# Searching crystals of space group C2/m for a given formation energy

The aim is to find, among 10 crystals of space group C2/m, a crystal with a formation energy of −2.8053 eV/atom within 0.0700 eV/atom. Candidates are calculated one after another with PBEsol in VASP. The mean nearest-neighbour distance of each candidate is known from earlier calculations and is listed below.

| candidate | mean nearest-neighbour distance (Å) |
|---|---|
| FeNiRu2 | 2.542 |
| MgFeO2 | 2.079 |
| CaLaPd4Ge4 | 2.621 |
| YScIn2N4 | 2.291 |
| Zr2SiGeO8 | 1.874 |
| Lu2C2O7 | 1.524 |
| ZrNbSi4 | 2.528 |
| Zn3Bi2S2Cl8 | 2.541 |
| Sc3AlN4 | 2.158 |
| Y6Sc4GaInN12 | 2.254 |

Among crystals of space group C2/m, a larger mean nearest-neighbour distance mostly goes with a higher formation energy, according to earlier results. The search uses this to choose the next candidate. We start with Y6Sc4GaInN12, which gives −1.5418 eV/atom. Too high. A smaller mean nearest-neighbour distance should help, so Zr2SiGeO8 (1.874 Å) comes next and yields −2.7662 eV/atom. This is the crystal that was sought, and no further candidates need to be checked.